Li4BrCl3 (Cmmm): the strain along [100] under uniaxial stress that gives a chosen minimum direct gap

At which strain along [100] under uniaxial stress does the minimum direct gap of Li4BrCl3 (Cmmm) reach 6.486 eV, within 0.008 eV? Calculations with r2SCAN in VASP 6.6.1 answer this. The structures entering these calculations are those obtained earlier by relaxation with PBE. Calculations can be done at -3, -2, -1 and 0 % and at no other setting.

Starting at 0 %, the result is 6.325 eV. A value that is too low at the outermost setting leaves a single direction open. The search therefore continues with -2 % and obtains 6.434 eV. The last two runs, joined by a straight line, point to about -3.0 %. At -3 %, the nearest setting available, the result is 6.487 eV. With this value the target of 6.486 eV is met, and no further run is needed.